Finding the pressure that gives ZrHfO4 (P4/mmm) the wanted lattice parameter c

At which pressure does the lattice parameter c of ZrHfO4 (P4/mmm) reach 4.993 Å, within 0.004 Å? To answer this, we ran PBEsol calculations in the unnamed plane-wave code. Runs exist for 0, 5, 10 and 15 GPa and for no other settings.

Starting at 0 GPa, we get 5.054 Å. The value so far is too high. Since pressure usually shortens the lattice parameters, the next setting to try is 5 GPa, which gives 5.023 Å. Going by a straight line through the last two runs, the target should be at about 9.8 GPa. Running at the nearest setting, 10 GPa, gives 4.994 Å. That counts as a match for the target, and the search ends here after three runs.

To keep track, the runs above are listed again in the table, in the same order in which they were made.

| pressure (GPa) | c (Å) |
|---|---|
| 0 | 5.054 |
| 5 | 5.023 |
| 10 | 4.994 |